# A search over biaxial strain in the (0001) plane for the wanted density of InN (wurtzite)

Here is the question. At which biaxial strain in the (0001) plane does the density of InN (wurtzite) reach 6.876 g/cm³, within 0.009 g/cm³? We answer it with LDA calculations in CP2K. There are runs at 0, +0.75, +1.5 and +2.25 %. Those are the only settings we can use.

The search begins at 0 %, which gives 7.005 g/cm³. The value came out too high. What we know is that stretching a crystal usually lowers its density. So +0.75 % is the sensible next step. It gives 6.943 g/cm³.

Use the last two points for a linear estimate. That gives about +1.56 %. The available setting nearest to it is +1.5 %, with 6.882 g/cm³. That result falls inside the tolerance. The search ends here, with three runs in total.